This section reports on a search for the biaxial strain in the (001) plane at which InP (zinc blende) attains a minimum direct gap of 1.577 eV, with a tolerance of 0.020 eV. All runs use mBJ in VASP. Before the present calculations, PBEsol had been used to relax the crystal structures. The runs are restricted to -0.75, 0, +0.75 and +1.5 %, and no other settings are available.

The initial run was made at 0 % and produced 1.619 eV. The result lies above the target. Since one run alone does not indicate the direction of change, a further calculation was performed at -0.75 %. It gave 1.628 eV. The last step went in the wrong direction, so the next run was made on the other side, at +0.75 %. It gave 1.531 eV. Although the target of 1.577 eV lies between the results of the neighbouring settings 0 % and +0.75 %, neither result is within the tolerance, and the search concludes here. The closest is 0 %, with 1.619 eV. A linear estimate between the two results puts the target near +0.36 %.